Target: a lattice parameter c of 7.76 Å ± 0.03 Å, among 11 crystals of space group P6mm that contain germanium. Each lattice parameter c is calculated individually with PET-OMat-S in UPET 0.3.1.

The mean atomic mass is available for each candidate beforehand:

| candidate | mean atomic mass (u) |
|---|---|
| YTa3Mn3Ge6 | 94.80 |
| YHf3Mn3Ge6 | 94.23 |
| YV3Mn3Ge6 | 64.79 |
| YNb3Mn3Ge6 | 74.48 |
| NbCo6Si3Ge3 | 57.59 |
| VCo6Si3Ge3 | 54.36 |
| TiCo6SiGe5 | 60.98 |
| ZrCo6Si5Ge | 50.61 |
| TiCo6Si3Ge3 | 54.12 |
| HfCo6SiGe5 | 71.02 |
| ZrCo6SiGe5 | 64.31 |

In earlier results for crystals of space group P6mm that contain germanium, the lattice parameter c is mostly larger where the mean atomic mass is higher. The search relies on this within these crystals.

1. For YHf3Mn3Ge6, the first candidate, the calculated lattice parameter c is 8.41 Å.
2. Above the target, so the search turns to a lower mean atomic mass. HfCo6SiGe5, at 71.02 u, yields 7.77 Å.

The search therefore ends here, with this crystal as the one sought.